A search among crystals of space group P2/m for a chosen minimum direct gap

I sought, among 13 crystals of space group P2/m, a crystal with a minimum direct gap of 3.59 eV within 0.10 eV. The minimum direct gap was computed with PBE in Quantum ESPRESSO 7.5, one candidate at a time. From earlier calculations, the volume per atom of each candidate is already known. I list these values in the following table.

```
candidate     volume per atom (Å³)
Y6ScInN8                      14.1
YSc2AlN4                      11.7
Zr3SiO8                       11.8
SiGe3O8                        9.3
Sc2InBN4                      13.3
Ti3SiO8                       10.0
Mg7ZnO8                        9.7
SrLi8CdB4O12                  10.6
KLaZrTiO6                     13.3
HfTi3O8                       11.2
Hf3SiO8                       11.6
Pb6SeS5                       27.5
SrCaLi8B4O12                  10.6
```

My choice is guided by earlier results for crystals of space group P2/m, in which those with a larger volume per atom mostly show a smaller minimum direct gap. A first calculation, for Hf3SiO8, gives 3.01 eV. Since the value falls short of the target, the next candidate should have a smaller volume per atom. I chose Mg7ZnO8 (9.7 Å³) and obtained 3.66 eV. That matches the target of 3.59 eV, and the search among the crystals is complete.